**Search over biaxial strain in the (0001) plane for a chosen band gap in Cs2Al2SO3 (R-3m)**

At which biaxial strain in the (0001) plane does the band gap of Cs2Al2SO3 (R-3m) come to 3.592 eV, within 0.020 eV? Calculations with PBE in VASP are used to answer this. Calculations are available only at the following settings: -0.75, 0, +0.75 and +1.5 %.

A first calculation at 0 % gives 3.478 eV. Too low so far. To find out which way to move, a second run is made at +1.5 %, and it yields 3.260 eV. A straight line through the last two runs reaches the target at about -0.78 %. The nearest available setting is -0.75 %, which gives 3.585 eV. This meets the target: at -0.75 % the value is 3.585 eV.